**Looking through crystals that contain vanadium for a set volume per atom**

The task is to find, among 11 crystals that contain vanadium, one with a volume per atom of 9.0 Å³, give or take 0.4 Å³. Each candidate is calculated in turn with PBEsol in VASP.

Each candidate comes with a known mean atomic mass:

| candidate | structure | mean atomic mass (u) |
|---|---|---|
| V7Co | I4/mmm | 51.9 |
| VGaFe2 | Heusler | 58.1 |
| HfTi2VO8 | C222 | 37.8 |
| ZrVSe4 | P4/mmm | 76.3 |
| TiVW2S8 | Cmm2 | 60.2 |
| Ta2V2CrN5 | P3m1 | 58.6 |
| Ti4VC2N3 | R3m | 30.8 |
| Li2VO2 | C2/m | 19.4 |
| Sr3VMnO8 | R3m | 38.2 |
| VNi2Pt3SiGe2 | Pm | 103.0 |
| VHO2 | Cmcm | 21.0 |

For crystals that contain vanadium, the mean atomic mass and the volume per atom tend to rise together. Earlier results show that a higher mean atomic mass mostly means a larger volume per atom. The search follows that hint.

1. The first candidate is TiVW2S8. Its volume per atom comes out at 18.0 Å³.
2. The result is too high. The next pick is Li2VO2, with a lower mean atomic mass of 19.4 u. It returns 8.5 Å³.
3. Following a straight line through the last two points leads to a mean atomic mass of about 21.5 u. Among the remaining crystals, VHO2 is closest, at 21.0 u. It yields 8.4 Å³.
4. The guide misleads here. The result for VHO2 moved away from the target, showing that the mean atomic mass is not everything. We keep going. Since the result was too low, the search moved to Ti4VC2N3, a crystal with a higher mean atomic mass of 30.8 u. Its value was 9.3 Å³.

This crystal matches 9.0 Å³ closely enough. The search is over.